**Finding the strain along [111] under uniaxial stress at which IrTe2 (Pa-3) reaches a target volume per atom**

The question is at which strain along [111] under uniaxial stress the volume per atom of IrTe2 (Pa-3) reaches 23.27 Å³, within 0.03 Å³. This can be answered with calculations using PBE in VASP 6.6.1. Of all the settings one might want, only -1.5, 0, +1.5 and +3 % can actually be computed.

A first run at 0 % comes out at 23.32 Å³. So far the result is too high, and because stretching a crystal usually gives it more volume, the search moves to -1.5 %. That run gives 23.19 Å³. No setting hits the target. The target of 23.27 Å³ lies between the results for -1.5 % and 0 %, which are neighbouring settings, but neither result is within tolerance. The closest is 0 %, with 23.32 Å³. A straight line between the two results reaches the target at about -0.6 %.